The aim is to find the biaxial strain in the (010) plane at which HfTiC2 (Pmmn) has a density of 9.02 g/cm³, to within 0.02 g/cm³. Each trial setting is calculated with SevenNet-l3i5 using SevenNet. Runs are available at 0, +0.75, +1.5 and +2.25 % and at no other settings.

The search opens with a run at 0 %, which gives 9.08 g/cm³. The value obtained so far is too high. Since stretching a crystal usually lowers its density, the next run uses +0.75 %, which gives 8.97 g/cm³. Since 0 % and +0.75 % are neighbours among the available settings and the target of 9.02 g/cm³ lies between their results, there is nothing further to try. Neither result is within the tolerance. The nearer one belongs to +0.75 %, at 8.97 g/cm³. Interpolating linearly between them, the target would be met at roughly +0.41 %.